Adjustment of thickness of a film with (110) faces to set the minimum direct gap of InN (zinc blende)

The minimum direct gap of InN (zinc blende) was to be brought to 0.65 eV, within 0.01 eV, by choice of the thickness of a film with (110) faces. The runs used PBEsol in Quantum ESPRESSO 7.5. No runs were possible between or beyond the listed settings, which were 5.3, 7.1, 8.8 and 10.6 Å.

A first run at 5.3 Å gave 0.74 eV. After the first run at an extreme setting gave a value that was too high, the search was limited to settings on one side. The result for 8.8 Å was 0.51 eV. The results at 5.3 Å and 8.8 Å bracketed the target. A run at 7.1 Å, between them, gave 0.65 eV. The result fell within the tolerance, and no further runs were needed.